The aim is to find the pressure at which ZrHfSi2O8 (I-4m2) has a band gap of 5.401 eV, to within 0.010 eV. Runs are made with r2SCAN in the unnamed code. The calculations are limited to 0, 3, 6 and 12 GPa, and no other settings are possible.

A first calculation at 0 GPa gives 5.327 eV. First run: extreme setting, value too low. Only the settings on one side remain, so 3 GPa comes next. Result: 5.404 eV. The result falls within the tolerance. No further runs are needed.